**Searching crystals of space group Cm for a given band gap**

Which of 8 crystals of space group Cm has a band gap of 2.0 eV, within 0.1 eV? The band gap is calculated for one candidate at a time with PW91 in SIESTA 5.4.2. The calculations start from structures relaxed with another method, PBEsol.

The candidates and their known mean atomic masses appear in the table.

<table>
<tr><th>candidate</th><th>mean atomic mass (u)</th></tr>
<tr><td>SiGe3Sn2N8</td><td>42.5</td></tr>
<tr><td>TaNbAl2O8</td><td>38.0</td></tr>
<tr><td>NiCu4Ag3</td><td>79.6</td></tr>
<tr><td>Si7Sn</td><td>39.4</td></tr>
<tr><td>Hf2SiC3</td><td>70.2</td></tr>
<tr><td>GaB2PN2</td><td>25.1</td></tr>
<tr><td>Na2Ag2Sb4Se7S</td><td>83.4</td></tr>
<tr><td>Y2Sc2Al3N7</td><td>31.9</td></tr>
</table>

Among crystals of space group Cm, a higher mean atomic mass has in earlier results mostly gone together with a smaller band gap. The search draws on this tendency. We begin with TaNbAl2O8, which gives 3.6 eV. Since the value is too high, the next candidate should have a higher mean atomic mass. For Hf2SiC3 (70.2 u), the result is 0.0 eV. The next candidate, Si7Sn, has a lower mean atomic mass of 39.4 u, since the last result was too low. It gives 0.2 eV. After three runs, the search has not found the wanted crystal. The results and the guiding rule place its mean atomic mass between 38.0 u and 39.4 u, with 2.0 eV as the aim. No untried candidate falls in this interval. The nearest value came from TaNbAl2O8, with 3.6 eV.